# Using the pressure to reach a given band gap for ZrO2 (fluorite)

The task is to find the pressure at which ZrO2 (fluorite) has a band gap of 5.798 eV, within 0.008 eV. The calculations are carried out with PBE0 in Quantum ESPRESSO. Before these calculations, all structures were relaxed using PBE. Calculations can only be run at the following settings: 0, 3, 6 and 9 GPa.

At 0 GPa, the first calculation gives 5.741 eV. At the extreme setting the value is too low. With no setting further out to try, the search has to continue on the opposite side, and 6 GPa is the next candidate. Its result is 5.821 eV.

A linear estimate from the last two runs puts the target at about 4.3 GPa. The nearest setting we can use is 3 GPa, giving 5.782 eV. Neither 3 GPa nor 6 GPa gives a result within the tolerance, even though the target of 5.798 eV lies between them and they are adjacent settings. The closest result is that of 3 GPa, namely 5.782 eV, and a linear estimate places the target at about 4.2 GPa.

All of the runs mentioned in this section are set out in the table below, in order of when they were carried out.

```
pressure (GPa)  band gap (eV)
0                       5.741
6                       5.821
3                       5.782
```